# Tuning the mean nearest-neighbour distance of ZrMoS4 (Cmmm) by pressure

At which pressure does the mean nearest-neighbour distance of ZrMoS4 (Cmmm) come to 2.416 Å, within 0.001 Å? We answer this with r2SCAN calculations in VASP. Calculations are available only at 0, 1, 2 and 3 GPa.

At 0 GPa, the first calculation yields 2.431 Å.

The value so far is too high. Since pressure usually brings the atoms closer together, the next run used 2 GPa, which gave 2.417 Å. With this, the search for 2.416 Å is complete after two runs.